Setting the pressure to obtain a target lattice parameter a for KScAg4O4 (I-4m2)

The task is to find the pressure at which KScAg4O4 (I-4m2) has a lattice parameter a of 5.1479 Å, to within 0.0300 Å, using calculations with SevenNet-l3i5 in SevenNet. The calculations in this exercise can only be run at the following settings: 0, 5, 10 and 20 GPa.

At 0 GPa, where we start, the calculation gives 5.6405 Å. Since the value is too high and pressure usually shortens the lattice parameters, there is no need to test settings on the other side. The next run, at 10 GPa, produces 5.2971 Å.

The direction was right, the distance too small. Going on to 20 GPa, we get 5.1362 Å. This result is within the tolerance, which completes the search.